Calculations with PBE in VASP are used to determine the biaxial strain in the (001) plane at which the volume per atom of Ti5SiN8 (F-43m) equals 10.31 Å³, within 0.02 Å³. Calculations are available only at the following settings: -2, -1, 0, +1 and +2 %.

Run 1 is made at 0 % and gives 10.53 Å³. It is known that stretching a crystal usually gives it more volume. As the value was too high, the search moved to −1 %, and the result was 10.42 Å³. A straight line through the last two runs reaches the target at about −2.0 %. The nearest available setting is −2 %, which gives 10.30 Å³. This lies within the tolerance of the target value, and the search ends here.